There are 11 candidates, all of them crystals of space group C2. We want one with a transverse speed of sound of 3.160 km/s, accurate to 0.070 km/s. The calculations use SevenNet-0, run in SevenNet 0.13.0.

For each candidate, the mean nearest-neighbour distance is known from earlier work. We list them here.

```
candidate	mean nearest-neighbour distance (Å)
Na3Li2ReO6	2.04
Al3BiO6	1.79
CoRu4Mo3	2.49
HfTaSi2Ge2	2.66
AlGa3In6P10	2.48
Si3CO8	1.53
Al2GaAg3Se6	2.50
Sc4N3F3	2.09
MgGa2Te2Se2	2.54
HfCdSi2O7	1.73
CdSi2SnO7	1.73
```

Among crystals of space group C2, a larger mean nearest-neighbour distance mostly goes with a lower transverse speed of sound. This is known from earlier results. It helps us choose the next candidate.

The first candidate is Al2GaAg3Se6. Its transverse speed of sound comes out as 1.695 km/s.

The result falls short of the target. The next candidate should have a smaller mean nearest-neighbour distance. We take Al3BiO6, whose mean nearest-neighbour distance is 1.79 Å, and obtain 2.708 km/s.

The last result lies below the target. We pick Si3CO8, since its mean nearest-neighbour distance of 1.53 Å is smaller. Its result is 4.367 km/s.

That value is too high. A larger mean nearest-neighbour distance should help, so we try HfCdSi2O7 (1.73 Å). The result is 3.171 km/s.

This lies within the tolerance. The search therefore stops at this crystal.